# Setting the volume per atom of Zn4SeS3 (Amm2) through the share of S replaced by Te

For Zn4SeS3 (Amm2), the share of S replaced by Te is sought at which the volume per atom equals 25.01 Å³ within a tolerance of 0.30 Å³. The calculations use Stillinger-Weber in LAMMPS 22 Jul 2025. At settings other than 0, 33.3, 66.7 and 100 %, no runs could be done.

A first run is made at 0 %. It gives 20.76 Å³. The first run was made at one end of the available range of settings, and its value was too low. Only settings on one side therefore remain, and the next run, at 66.7 %, gives 24.92 Å³. This lies within the tolerance, and the search ends after two runs.